## On the pressure required for a chosen Fermi velocity in HfVSiC (R3m)

The aim is to find the pressure that brings the Fermi velocity of HfVSiC (R3m) to 3.96 ×10⁵ m/s with a tolerance of 0.01 ×10⁵ m/s. Calculations are carried out at the LAK level in VASP. All structures had been optimised with PBEsol before the present calculations. The settings considered here are limited to 0, 5, 10 and 20 GPa.

A first run is performed at 0 GPa and gives 3.87 ×10⁵ m/s. The starting setting lay at the end of the available range and produced a value that was too low. Only settings on one side are thus admissible, and 10 GPa, tested next, gives 4.02 ×10⁵ m/s. A linear estimate from the two latest runs gives approximately 6.0 GPa. Running at the nearest available setting, 5 GPa, yields 3.96 ×10⁵ m/s. As this matches 3.96 ×10⁵ m/s within the tolerance, the procedure is complete after three runs.